This search seeks the strain along [001] under uniaxial stress for which the minimum direct gap of Y2AlGa2InN6 (P1) equals 2.434 eV within 0.008 eV. All runs are LDA calculations in Quantum ESPRESSO. Only the settings -1.5, -0.75, 0, +0.75 and +1.5 % are available for calculation.

Run 1 is at 0 % and gives 2.409 eV.

The result is below the target. A second run at +1.5 % is needed to find the direction. It gives 2.323 eV.

A linear estimate gives about -0.44 %. The nearest setting that can be used is -0.75 %. It gives 2.449 eV.

The settings -0.75 % and 0 % are neighbours among those available. The target of 2.434 eV lies between their results. Neither result is within the tolerance. The closer one comes from -0.75 %, with 2.449 eV. A straight line between the two results reaches the target at about -0.47 %.